Problem: which of 9 films that contain oxygen has an ionisation energy of 4.5 eV, to within 0.1 eV? We calculate the ionisation energy with LDA in CP2K, one candidate at a time. The crystal structures had been relaxed with HSE06 before these calculations. Previous calculations have already given the band gap of all candidates, summarised below.

| candidate | crystal structure | film | band gap (eV) |
|---|---|---|---|
| ScVO4(001) | I4_1/a | 7.9 Å | 2.465 |
| Pb3O4(100) | Pbam | 17.0 Å | 1.289 |
| LaBiO4(001) | C2/c | 6.2 Å | 0.802 |
| SnO2(110) | Pbcn | 11.0 Å | 0.987 |
| Bi2SeO6(110) | Ccce | 8.0 Å | 2.514 |
| InBiO3(11-20) | R3c | 11.7 Å | 2.350 |
| Bi2SO2(100) | Pnnm | 5.7 Å | 1.200 |
| ZnAlNO(100) | Pca2_1 | 5.5 Å | 2.097 |
| MgVO3(010) | Cmcm | 20.3 Å | 0.461 |

Earlier results for films that contain oxygen show that those with a larger band gap mostly have a higher ionisation energy. We use this to decide which candidate to try next.

We start with ZnAlNO(100) and obtain 5.7 eV. The value exceeds the target. Next is Bi2SO2(100), with a smaller band gap, namely 1.200 eV. The calculation gives 5.5 eV. The value exceeds the target, so MgVO3(010), with a smaller band gap of 0.461 eV, comes next and gives 4.5 eV. This crystal matches the target of 4.5 eV, and the search ends after three runs.